### Adjusting the biaxial strain in the (110) plane to set the in-plane stress of TaIrGe (half-Heusler)

The task here is to find the biaxial strain in the (110) plane at which the in-plane stress of TaIrGe (half-Heusler) comes to -7.8 GPa, within 0.7 GPa. We answer it by calculation with PBEsol in VASP. Only a discrete set of settings can be examined here, namely -2, -1, +1 and +2 %.

A first calculation at +1 % yields 3.3 GPa.
The value so far is too high. Since more stretching needs more tensile stress, the next setting lies on the side that corrects this, and it is -1 %. It gives -3.7 GPa.
A linear estimate from the last two runs places the target near -2.2 %. We take the nearest available setting, -2 %, and obtain -7.8 GPa.
This lies within the tolerance of the target, so the search ends after three runs.